## Which of the crystals that contain lead has the wanted longitudinal speed of sound

Which of 14 crystals that contain lead has a longitudinal speed of sound of 3.22 km/s, within 0.10 km/s? The longitudinal speed of sound is calculated for one candidate at a time, with SevenNet-l3i5 in SevenNet. All candidates have a known mean atomic mass. The table gives these values.

| candidate | mean atomic mass (u) |
|---|---|
| KPbF3 (cubic perovskite) | 61 |
| ZnPb3S4 (Pm-3m) | 102 |
| CdPb5Se2S4 (C2/m) | 120 |
| LaAuPb (P6_3mc) | 181 |
| Sr2HfPbO6 (Fm-3m) | 66 |
| MgCdPb2As4 (I-4) | 106 |
| Ba2GePbO6 (P4/mmm) | 65 |
| Fe2SnPb3 (Fmm2) | 142 |
| Cd4PbS5 (C2/m) | 82 |
| Lu2Pb2O7 (C2/m) | 80 |
| Sr2TiPbO6 (Fm-3m) | 53 |
| Ge3Pb (P-4m2) | 106 |
| ZrAg2PbTe4 (Cmm2) | 128 |
| HfTi2Pb3O9 (P4mm) | 69 |

For crystals that contain lead, earlier results link the mean atomic mass and the longitudinal speed of sound. A higher mean atomic mass mostly means a lower longitudinal speed of sound. The choice of candidates follows this rule.

The search begins with Cd4PbS5. Its longitudinal speed of sound is 4.05 km/s. Since the value is too high, we move to a higher mean atomic mass. The candidate is MgCdPb2As4 (106 u), which gives 3.38 km/s. This is too high, so the next candidate has a higher mean atomic mass: CdPb5Se2S4, with 120 u. It gives 3.15 km/s. This is the crystal we were looking for. No more candidates are needed.